The task is to find the share of S replaced by Se that gives CdS (zinc blende) a volume per atom of 25.92 Å³ within 0.20 Å³. Each run is an LDA calculation in CP2K 2026.2. The set of possible settings is fixed: 0, 25, 50, 75 and 100 %.

A first calculation at 75 % returns 26.72 Å³. Too high, and one result says nothing about the direction. The next run, at 25 %, gives 25.15 Å³. A straight line through the last two runs reaches the target at about 50 %. The nearest available setting is 50 %, which gives 25.92 Å³. With this result inside the tolerance, the search is complete after three runs.

Here are all the runs described above, in the order they were made:

```json
[
  {"share replaced (%)": 75, "volume per atom (Å³)": 26.72},
  {"share replaced (%)": 25, "volume per atom (Å³)": 25.15},
  {"share replaced (%)": 50, "volume per atom (Å³)": 25.92}
]
```